### Finding a crystal with a given elastic constant C12 among crystals that contain silver

The task: among 12 crystals that contain silver, find one with an elastic constant C12 of 34 GPa, give or take 3 GPa. Each candidate is calculated separately with MACE-MPA-0, using MACE.

We start from the formation energy of the candidates, which earlier calculations provide:

```
candidate   structure  formation energy (eV/atom)
InAgAuPd        F-43m                       -0.23
Cs2GaAgCl6      P-3m1                       -1.48
CoAgAs4          R-3m                        0.09
Al9AgIrRu        P4mm                       -0.26
TaCo2Ag        P4/mmm                        0.14
NaAg7O4          R-3m                       -0.33
Zn2GaAgTe4      I-42m                       -0.40
Co2AgSn         F-43m                        0.32
InCu2Ag         F-43m                        0.09
ScInAg2O4       P-3m1                       -1.80
GaAgHg2Te4      I-42m                       -0.25
Li3Ga2Ag3       P-6m2                       -0.21
```

Earlier results for crystals that contain silver show that those with a higher formation energy mostly have a higher elastic constant C12. We use this to guide the choice. First up is Li3Ga2Ag3, with a result of 49 GPa. That's above the target. Next is Zn2GaAgTe4, whose formation energy is lower at -0.40 eV/atom, and it gives 34 GPa. The result is close enough, so the search can stop here with this crystal.